**Finding the biaxial strain in the (0001) plane that gives Si3Ge (R3m) a target minimum direct gap**

For Si3Ge (R3m) we ask which biaxial strain in the (0001) plane gives a minimum direct gap of 0.73 eV within 0.05 eV. The answer comes from a series of PBEsol calculations carried out in VASP. Keep in mind that runs are possible only at -2, -1, 0, +1 and +2 %.

The starting run at 0 % comes out at 1.05 eV. The value is above the target, but one run does not show the direction. So we try +1 %, which gives 0.83 eV. The last step went the right way but not far enough, so we go further, to +2 %. This gives 0.58 eV. Between +1 % and +2 % there is no further setting to try, and neither of them comes within the tolerance of the target, even though 0.73 eV lies between their results. The closer one is +1 %, giving 0.83 eV. Drawing a straight line between the two results, the target is reached at about +1.4 %.

Here are the runs from this section once more, in the order in which they were done.

```
strain (%)  minimum direct gap (eV)
0                              1.05
1                              0.83
2                              0.58
```